Runs with PET-OMAD-S in UPET are to find the strain along [0001] under uniaxial stress at which the mean nearest-neighbour distance of SnC (P6_3mc) is 2.170 Å, within 0.001 Å. Runs are possible only at -1.2, 0, +1.2 and +2.4 %.

Run 1, at 0 %, gives 2.178 Å. Because stretching a crystal usually moves its atoms apart and the current value is too high, -1.2 % is tried next. It gives 2.169 Å.

This lies within tolerance. No further runs are needed. Interpolated between the runs, the setting for exactly 2.170 Å is about -1.07 %.